For Ga3In2As5 (Imm2), the question is which biaxial strain in the (001) plane brings the density to 5.41 g/cm³ within 0.01 g/cm³. Calculations with GFN1-xTB in tblite 0.8.0 were used to find out. In practice, runs were possible at the following settings and no others: 0, +1, +2 and +3 %.

At 0 %, the first calculation gives 5.49 g/cm³.

It is known that stretching a crystal usually lowers its density. As the result up to this point was too high, this pointed towards +2 %, which gave 5.41 g/cm³. Since this is within the tolerance, the search stopped at this point, having taken two runs.